For Zn6TeSe3S2 (Pm), the aim is to find the share of Zn replaced by Mg at which the effective electron mass comes to 0.237 mₑ within 0.004 mₑ. Calculations with r2SCAN, carried out in VASP 6.6.1, settle the matter. It should be kept in mind that the available settings are restricted to 0, 16.7, 50, 83.3 and 100 %, and no calculation can be performed between or beyond them.

The first run, at 83.3 %, gives 0.225 mₑ. This is too low, and since a single run does not show which way to go, a second run is made at 100 %. It gives 0.235 mₑ. This lies within the tolerance, and the search ends here.